**In-plane stress of MgZn4S5 (R3m) as a function of biaxial strain in the (0001) plane**

For MgZn4S5 (R3m), the biaxial strain in the (0001) plane is varied until the in-plane stress is within 0.40 GPa of 1.82 GPa. The runs use PET-OMat-S in UPET 0.3.1. Results can be obtained for -3, -1.5, +1.5 and +3 %, and for no setting in between or beyond.

At −3 %, the first calculation gives −4.41 GPa. The last result is too low. Given that more stretching needs more tensile stress, the search moves to −1.5 %. This setting yields −2.14 GPa. A linear estimate based on the last two runs gives roughly +1.1 %. The next run uses +1.5 %, nearest to that, and yields 1.92 GPa. This meets the target within the tolerance. The search ends after three runs.